**Screening of crystals of four elements for a target bulk modulus**

Among 9 crystals of four elements, a crystal with a bulk modulus of 32 GPa within 6 GPa is sought. The candidates are calculated one after another with r2SCAN+rVV10 in the unnamed plane-wave code. The mean nearest-neighbour distance of each candidate, known from earlier calculations, is listed in the following table.

```
candidate           mean nearest-neighbour distance (Å)
LaBiTe2O (P4/nmm)                                  2.73
Sr2ZrTiO6 (P4/mmm)                                 2.14
Bi5SbTe3Se3 (P3m1)                                 3.01
AlGaPN (P3m1)                                      2.03
YAlInN3 (P3m1)                                     2.24
LaBiI2O2 (P4mm)                                    2.71
In2CuAgSe4 (I-4)                                   2.49
WMoSe2S2 (P-6m2)                                   2.47
YScInN3 (P3m1)                                     2.31
```

Earlier results for crystals of four elements show that those with a larger mean nearest-neighbour distance mostly have a lower bulk modulus. This trend was used to guide the choice of candidates.

The search is begun with LaBiTe2O, giving 54 GPa.

This result is too high, so a crystal with a larger mean nearest-neighbour distance is taken next: Bi5SbTe3Se3, with a mean nearest-neighbour distance of 3.01 Å. It gives 34 GPa.

This crystal is therefore the one that was sought, and the search was concluded after two runs.